Among 13 crystals that contain titanium, a crystal is sought whose maximum zone-centre phonon frequency without LO shift is 275.3 cm⁻¹, within 20.0 cm⁻¹. Each candidate is calculated in turn with MACE-MPA-0, using MACE 0.3.16. Values of volume per atom from prior calculations are available for all candidates:

```
candidate            volume per atom (Å³)
TiPtSi2 (Pmn2_1)                     14.3
BaTiIr6Si4 (P6/mmm)                  16.5
Ba3Ti2PbO9 (Cmmm)                    14.2
TiTa2 (cubic Laves)                  19.2
TiAg (P4/nmm)                        17.3
TiO2 (fluorite)                       9.4
TiCdAg2O4 (P-3m1)                    14.0
Hf4TiC5 (Immm)                       12.2
Ti2ZnCuO6 (R3)                       10.6
Sr3TiO5 (I4/mcm)                     15.7
TiNbMo2 (P2/m)                       16.4
BaSrTiNbO6 (F-43m)                   13.4
Ba2Sc4ZrTiO12 (Pm)                   13.2
```

Previous calculations on crystals that contain titanium show a tendency for the maximum zone-centre phonon frequency without LO shift to be lower when the volume per atom is larger, and this informs the selection.

1. The first candidate is TiPtSi2, whose maximum zone-centre phonon frequency without LO shift comes out as 310.8 cm⁻¹.
2. The result exceeds the target, so the search turns to a larger volume per atom. With Sr3TiO5, whose volume per atom is 15.7 Å³, the value is 757.1 cm⁻¹.
3. Contrary to expectation, the result for Sr3TiO5 moved away from the target. This shows that the volume per atom alone is not decisive. The search proceeds. As the value is above the target, TiTa2 is tried next, having a larger volume per atom (19.2 Å³). It yields 182.0 cm⁻¹.
4. The result falls short of the target, so the search turns to a smaller volume per atom. With TiAg, whose volume per atom is 17.3 Å³, the value is 281.1 cm⁻¹.

This lies within the tolerance of the target, and the crystal is the one looked for. The search ends after four runs.